At which biaxial strain in the (0001) plane does TaB2 (P6/mmm) have a mean nearest-neighbour distance of 2.0035 Å? Tolerance 0.0010 Å. Runs use LDA in SIESTA. Settings are limited to -0.75, 0, +0.75 and +1.5 %. Other values cannot be run.

At +0.75 % the value is 1.9931 Å. +1.5 % is next, because stretching a crystal usually moves its atoms apart and the value so far is too low. It gives 2.0030 Å. This meets the target of 2.0035 Å. Done after two runs.